The aim is to find the thickness of a film with (001) faces at which MgTa2O6 (P4_2/mnm) has an electron affinity of 4.798 eV, within 0.050 eV. The runs use PBE in SIESTA 5.4.2. The geometries come from an earlier relaxation with PBEsol. The possible settings are 4.6, 9.2, 13.8 and 18.4 Å. Values between them were not calculated.

At 18.4 Å, the first result is 4.602 eV. A result that is too low at an extreme setting leaves settings on one side only. The search therefore continued with 9.2 Å. This run gave 4.799 eV. The result lies within the tolerance. No further runs were needed.